Calculations with PBEsol in VASP 6.6.1 tell us at which thickness of a film with (10-10) faces the mean nearest-neighbour distance of ScHf5 (P-62m) equals 3.0082 Å within 0.0050 Å. The available runs use 4.8, 9.5, 14.3 and 19.1 Å, and nothing lies in between.

Starting at 19.1 Å, we find 3.0429 Å. The search starts at the end of the available range, but the value there is too high. As a result, every remaining candidate lies on one side, and 14.3 Å comes next. It yields 3.0302 Å.

We continue in the same direction to 9.5 Å, since the last step did not go far enough. The result is 3.0073 Å. This meets the target of 3.0082 Å within the tolerance, after three runs in total.